Which of the crystals that contain oxygen has the wanted band gap

Which of 13 crystals that contain oxygen comes to a band gap of 3.954 eV, within 0.200 eV, is found by calculating the candidates one after another with r2SCAN+rVV10 in the unnamed code.

Here is the formation energy for each candidate, as found in earlier calculations.

| candidate | formation energy (eV/atom) |
|---|---|
| TaPb2BiO6 (Pmm2) | -1.8663 |
| HfAl2PbO6 (P4/mmm) | -2.8051 |
| Pb3BPO3 (P6_3/mmc) | -1.2373 |
| KTi2BiO6 (I-42m) | -2.6747 |
| HfSiSn2O8 (Cmmm) | -2.5724 |
| Zn4SiGeSn2O12 (R3) | -1.9223 |
| BaHf2PbO6 (P4/mmm) | -3.2520 |
| Mg4HfTiO8 (C2/m) | -3.2395 |
| MgZnO2 (Pmn2_1) | -2.2784 |
| Li4TiCO6 (C2) | -2.3672 |
| Nb2O5 (Pmmn) | -2.9029 |
| In2CdSnO4 (P-3m1) | -1.1386 |
| NiIClO8 (R3) | -0.2479 |

Among crystals that contain oxygen, a higher formation energy has mostly gone together with a smaller band gap in earlier results, and the search makes use of this. The first candidate is KTi2BiO6, whose band gap comes out at 2.527 eV. The result is below the target. Turning to a crystal with a lower formation energy, we pick BaHf2PbO6 (-3.2520 eV/atom) and get 3.921 eV. The value now falls within the accepted range around the target, so this is the crystal the search was after.